Which of the 11 crystals of space group C2/m has a mean nearest-neighbour distance of 2.47 Å, to within 0.01 Å? The mean nearest-neighbour distance is calculated for one candidate at a time with EAM in LAMMPS. The candidates, with their known values of mean atomic mass, are as follows.

| candidate | mean atomic mass (u) |
|---|---|
| Fe4Ni | 56.41 |
| FeCo | 57.39 |
| Al3Ni | 34.91 |
| ReW4 | 184.31 |
| Co2Ni4Pt3 | 104.21 |
| Au3Pd2 | 160.75 |
| Ta6Mo | 168.81 |
| FeCo2Ni3 | 58.30 |
| NiCu4 | 62.58 |
| Fe2Ni2Mo | 65.01 |
| Ni4Pt | 85.97 |

In earlier results for crystals of space group C2/m, crystals whose mean atomic mass is higher mostly have a mean nearest-neighbour distance that is larger as well. This trend steers the search.

1. For the first candidate, Fe4Ni, the result is 2.41 Å.
2. Too low. The next choice is Ni4Pt, whose mean atomic mass of 85.97 u is higher, and it yields 2.47 Å.

As this falls within the tolerance, the search ends with this crystal after two runs.